The mean nearest-neighbour distance of NiPdSiGe (P2_1/m) depends on the biaxial strain in the (001) plane. Target: 2.402 Å, tolerance 0.001 Å. Each run is a PBE calculation in the unnamed plane-wave code. The calculations cover 0, +1.5, +3 and +4.5 %. No other settings are available.

We begin at 0 % and get 2.385 Å.

It is known that stretching a crystal usually moves its atoms apart. The value is too low, so +3 % is the next setting. It gives 2.402 Å.

This falls within the tolerance, and the search is done.